Calculations with PBEsol in GPAW are used to track down the biaxial strain in the (0001) plane at which the density of SiC (P6_3mc) comes to 3.028 g/cm³, allowing a margin of 0.010 g/cm³. Runs are available at 0, +1.5, +3 and +4.5 % and at no other settings.

At +4.5 %, the opening run comes out at 2.955 g/cm³. It is known that stretching a crystal usually lowers its density. Since the value found so far is too low, the search shifts accordingly to +1.5 %, where the result is 3.115 g/cm³. A linear estimate from the last two runs points to roughly +3.1 %, so the next run uses the nearest available setting, +3 %, and yields 3.034 g/cm³. With that, the target of 3.028 g/cm³ is met within the tolerance, and three runs turned out to be enough.